This memo sets out a search for the pressure giving Si2C (P3m1) a lattice parameter c of 18.0308 Å within 0.0090 Å, using MACE-MPA-0 calculations in MACE. Only the settings 0, 2, 4 and 6 GPa are available for calculation.

At 0 GPa the result is 18.2066 Å.

Because pressure usually shortens the lattice parameters, a value that is too high points towards 4 GPa. That setting is run next and yields 18.0766 Å.

A straight line through the last two runs suggests 5.4 GPa. The nearest setting that can be used is 6 GPa, giving 18.0248 Å.

This is within tolerance of the target, so the search ends after three runs.